Finding the pressure that gives AlBSbN (Pmm2) a chosen mean nearest-neighbour distance

This search uses PBEsol in VASP to find the pressure at which AlBSbN (Pmm2) reaches a mean nearest-neighbour distance of 1.8687 Å within 0.0020 Å. Only a fixed set of settings is available for the runs, namely 0, 3, 6, 9 and 12 GPa.

Our first calculation is at 0 GPa. The result is 1.8867 Å. The result so far is too high. Since pressure usually brings the atoms closer together, the next setting should lie on the side that corrects this, so we ran 3 GPa, which gave 1.8747 Å. That was a step the right way, yet too small. The next run is further on, at 9 GPa, and it yields 1.8545 Å. From a linear estimate based on the last two runs, about 4.8 GPa should reach the target. The closest setting available is 6 GPa, giving 1.8642 Å. We were not able to reach the target within the tolerance. It lies between the results for 3 GPa and 6 GPa, two neighbouring settings, and no setting exists between them. The best we can report is 6 GPa, with 1.8642 Å. A linear estimate places the target of 1.8687 Å at about 4.7 GPa.